At which pressure does the density of CS2 (rutile) come to 1.93 g/cm³, within 0.03 g/cm³? This is determined with HSE06+D3 in VASP 6.6.1. The accessible settings are limited to 0, 1.5, 3 and 4.5 GPa.

The first run, at 0 GPa, gives 1.36 g/cm³. Because pressure raises the density, a value that is too low calls for 1.5 GPa. This gives 1.73 g/cm³. A straight line through the last two runs reaches the target at about 2.3 GPa. The nearest available setting, 3 GPa, gives 1.92 g/cm³. The result matches the target of 1.93 g/cm³ within tolerance, and no further runs are needed.